## Lattice parameter a of ZrB2 (P6/mmm) as a function of share of Zr replaced by Nb

Problem: find the share of Zr replaced by Nb for which the lattice parameter a of ZrB2 (P6/mmm) equals 3.135 Å within a tolerance of 0.004 Å. Calculations use PET-MAD-S 1.6 in UPET. Consider only 0, 25, 50, 75 and 100 %, since runs at any other setting are not possible here.

At 100 %, the calculation yields 3.091 Å.

The first value is too low, and it was obtained at an end of the range. Only one direction is left. Setting 50 % gives 3.121 Å.

The line through the two most recent results meets the target at roughly 27 %. Rounded to an available setting, this is 25 %, giving 3.143 Å.

The target 3.135 Å is bracketed by the adjacent settings 25 % and 50 %, but no setting gives a result within the tolerance. Of the two, 25 % is closer, at 3.143 Å. A linear estimate places the target at about 34 %.